The task in this entry is to find, among 13 crystals that contain yttrium, one whose isotopically pure lattice thermal conductivity at 300 K is 10 W/(m K) within 1 W/(m K). Each candidate is calculated separately with PET-MAD-S 1.6 in UPET 0.3.1.

The mean atomic mass of each candidate is already known and is listed below.

```json
[
  {"candidate": "YScInN3 (P3m1)", "mean atomic mass (u)": 48.45},
  {"candidate": "Y2Si2O7 (C2/m)", "mean atomic mass (u)": 31.45},
  {"candidate": "YNiSb (half-Heusler)", "mean atomic mass (u)": 89.79},
  {"candidate": "KYO2 (R-3m)", "mean atomic mass (u)": 40.00},
  {"candidate": "YNiBi (half-Heusler)", "mean atomic mass (u)": 118.86},
  {"candidate": "YTaO4 (P2/c)", "mean atomic mass (u)": 55.64},
  {"candidate": "Y2ScInN4 (R-3m)", "mean atomic mass (u)": 49.20},
  {"candidate": "YBi2ClO4 (P4/mmm)", "mean atomic mass (u)": 75.79},
  {"candidate": "YOF (R-3m)", "mean atomic mass (u)": 41.30},
  {"candidate": "NaYSe2 (R-3m)", "mean atomic mass (u)": 67.46},
  {"candidate": "YGaN2 (P-4m2)", "mean atomic mass (u)": 46.66},
  {"candidate": "YCuS2 (Pnma)", "mean atomic mass (u)": 54.14},
  {"candidate": "YAl2N3 (P-3m1)", "mean atomic mass (u)": 30.82}
]
```

The choice is guided by a trend seen earlier for crystals that contain yttrium. Where the mean atomic mass is higher, the isotopically pure lattice thermal conductivity at 300 K is mostly lower.

YGaN2 comes first and gives 31 W/(m K).

To bring the value down I take YNiSb, whose mean atomic mass of 89.79 u is higher. It yields 7 W/(m K).

From the last two results, a straight line points to a mean atomic mass of about 84.40 u. I take YBi2ClO4, whose mean atomic mass of 75.79 u is the closest remaining, and get 6 W/(m K).

With YBi2ClO4 the value moved the wrong way, which shows that mean atomic mass is not the only factor. I carry on. Since the result lies below the target, I choose a candidate with a lower mean atomic mass. It is NaYSe2 (67.46 u), and the result is 5 W/(m K).

The result for NaYSe2 moved away from the target, against the rule of thumb, so mean atomic mass is not all that counts. I continue the search. Since the result lies below the target, I choose a candidate with a lower mean atomic mass. It is Y2ScInN4 (49.20 u), and the result is 8 W/(m K).

Since the result lies below the target, I choose a candidate with a lower mean atomic mass. It is YScInN3 (48.45 u), and the result is 9 W/(m K).

This crystal fits 10 W/(m K), and it ends the search after six runs.